**Screening crystals that contain aluminium by their volume per atom**

Which of 12 crystals that contain aluminium has a volume per atom of 17.36 Å³, within 0.60 Å³? To find out, we calculate the volume per atom with LDA in VASP, one candidate at a time. We do not need to calculate the mean atomic mass, because it is already known for all candidates, and the table lists it.

| candidate | structure | mean atomic mass (u) |
|---|---|---|
| AlBN2 | P3m1 | 16.45 |
| Sr2NbAlO6 | P4/mmm | 39.11 |
| Sc2AlBi3 | P-6m2 | 123.97 |
| Al4Ni2CuAg | P4/mmm | 49.59 |
| Al2PdGe2 | P-3m1 | 61.13 |
| MgAl2Ga2CdO8 | Imm2 | 32.72 |
| Al3B3As2N4 | Cm | 26.60 |
| AlBSb2 | P-4m2 | 70.33 |
| Ta4Al11Ru | C222 | 70.10 |
| YSc2AlN4 | I-4m2 | 32.73 |
| AlGaIn2As4 | P-4m2 | 78.25 |
| Al2SbAs | P-4m2 | 62.66 |

A useful guide here comes from earlier results for crystals that contain aluminium. In these, a higher mean atomic mass is mostly found together with a larger volume per atom, and we chose candidates accordingly.

Our first choice is AlBN2, with a calculated volume per atom of 8.05 Å³. This is too low, so we next take a crystal with a higher mean atomic mass: Al2PdGe2, whose mean atomic mass is 61.13 u. It gives 17.38 Å³. So this is the crystal that was sought, and the search ends at this point.